**Searching crystals of space group Cmmm for a set mean nearest-neighbour distance**

Among 13 crystals of space group Cmmm, the aim was a mean nearest-neighbour distance of 2.1576 Å to within 0.0300 Å. Each candidate was calculated in turn with r2SCAN in the unnamed plane-wave code.

The known mean atomic mass of all candidates is given below.

\begin{tabular}{lr}
\hline
candidate & mean atomic mass (u) \\
\hline
ZrSn2Pb3O9 & 73 \\
AlMoO4 & 31 \\
VInO4 & 38 \\
TaRu & 141 \\
ZrTi3S8 & 41 \\
NaNb2O5 & 36 \\
BaMgC4 & 35 \\
Nb3Au & 119 \\
MnCd2Re5Ge4 & 125 \\
NbInO4 & 45 \\
HfWO4 & 71 \\
TaInO4 & 60 \\
TiNbV2O8 & 31 \\
\hline
\end{tabular}

Earlier results for crystals of space group Cmmm showed that those with a higher mean atomic mass mostly had a larger mean nearest-neighbour distance, and this guided the choice.

1. First, TiNbV2O8 was calculated and gave 1.9528 Å.
2. Since the result was too low, we chose TaInO4, with a higher mean atomic mass of 60 u. It gave 2.0041 Å.
3. To bring the value up, we picked ZrSn2Pb3O9, with a higher mean atomic mass of 73 u, and obtained 2.1732 Å.

This was the crystal being looked for, and the search ended there.